### Screening films with (100) faces by minimum direct gap

The task is to find, among 11 films with (100) faces, a crystal with a minimum direct gap of 2.2 eV, to within 0.1 eV. Each candidate is calculated separately with PBEsol in VASP 6.6.1. We start from values found in earlier calculations. The following table gives the mean nearest-neighbour distance for each candidate.

```json
[
  {"candidate": "Sr2HfTiO6(100)", "crystal structure": "I4/m", "film": "8.4 Å", "mean nearest-neighbour distance (Å)": 2.038},
  {"candidate": "Ca4P2O(100)", "crystal structure": "I4/mmm", "film": "4.5 Å", "mean nearest-neighbour distance (Å)": 2.519},
  {"candidate": "MgZn5O6(100)", "crystal structure": "C2", "film": "4.8 Å", "mean nearest-neighbour distance (Å)": 1.885},
  {"candidate": "TiSnO4(100)", "crystal structure": "I-4m2", "film": "3.8 Å", "mean nearest-neighbour distance (Å)": 1.901},
  {"candidate": "MgSiO3(100)", "crystal structure": "C2/m", "film": "12.3 Å", "mean nearest-neighbour distance (Å)": 1.711},
  {"candidate": "Al5As4P(100)", "crystal structure": "I-4m2", "film": "8.0 Å", "mean nearest-neighbour distance (Å)": 2.410},
  {"candidate": "AlGa2Sb3(100)", "crystal structure": "Imm2", "film": "8.7 Å", "mean nearest-neighbour distance (Å)": 2.646},
  {"candidate": "SnPb3Te2Se2(100)", "crystal structure": "C2/m", "film": "21.6 Å", "mean nearest-neighbour distance (Å)": 3.001},
  {"candidate": "GaAlN2(100)", "crystal structure": "Pmn2_1", "film": "7.9 Å", "mean nearest-neighbour distance (Å)": 1.857},
  {"candidate": "ZrGeO4(100)", "crystal structure": "Cmmm", "film": "13.1 Å", "mean nearest-neighbour distance (Å)": 1.910},
  {"candidate": "In3As2N(100)", "crystal structure": "Imm2", "film": "4.0 Å", "mean nearest-neighbour distance (Å)": 2.248}
]
```

In earlier results for films with (100) faces, crystals with a larger mean nearest-neighbour distance mostly show a smaller minimum direct gap. The choice of candidate follows this trend.

The search opens with MgZn5O6(100), whose minimum direct gap turns out to be 1.9 eV.

The result falls short of the target. So we look for a smaller mean nearest-neighbour distance and take GaAlN2(100), with 1.857 Å. Its result is 2.2 eV.

This crystal meets the target of 2.2 eV. The search took two runs.